A wanted electron affinity among films that contain aluminium

Among 10 films that contain aluminium, which one comes to an electron affinity of 4.038 eV, within 0.080 eV? To find out, PBE0@PBE calculations are run in GPAW, one crystal at a time. Structural relaxation was done first, with PBEsol, and the calculations here were run on the resulting structures.

The table below collects the band gap for every candidate, as found in earlier calculations.

| candidate | crystal structure | film | band gap (eV) |
|---|---|---|---|
| Al2O3(11-20) | R-3c | 9.6 Å | 5.8 |
| AlBAs2(11-20) | R3m | 9.2 Å | 1.6 |
| Al2GaAs3(11-20) | P3m1 | 4.0 Å | 3.2 |
| Al2Ga5In3N10(11-20) | – | 8 Å, Al at the surface | 2.9 |
| Al5InN6(010) | C2/m | 13.3 Å | 2.1 |
| YAlN2(11-20) | P3m1 | 3.4 Å | 3.3 |
| AlNO4(100) | P2_1 | 3.9 Å | 7.9 |
| Al2GaAs2P(11-20) | P3m1 | 4.0 Å | 3.3 |
| Al2GaBSb2As2(010) | Cm | 10.0 Å | 1.9 |
| AlIn2SbP2(010) | Imm2 | 8.5 Å | 1.9 |

To choose among the candidates, we use what earlier results show for films that contain aluminium: a larger band gap mostly comes with a smaller electron affinity. Candidate 1 is Al2O3(11-20). The calculation gives 2.876 eV. Below the target. Next is Al2Ga5In3N10(11-20), with a band gap of 2.9 eV, which is smaller. The calculation gives 3.876 eV. Through the last two results a straight line suggests a band gap near 2.4 eV. Al5InN6(010), at 2.1 eV, is the nearest of the remaining candidates and gives 3.455 eV. The result for Al5InN6(010) moved away from the target, against the rule of thumb. So band gap alone does not settle it, and the search goes on. Since the value lies below the target, we take AlBAs2(11-20), whose band gap is smaller at 1.6 eV. Its result is 4.005 eV. So this crystal meets the target 4.038 eV, and no further candidates need to be checked.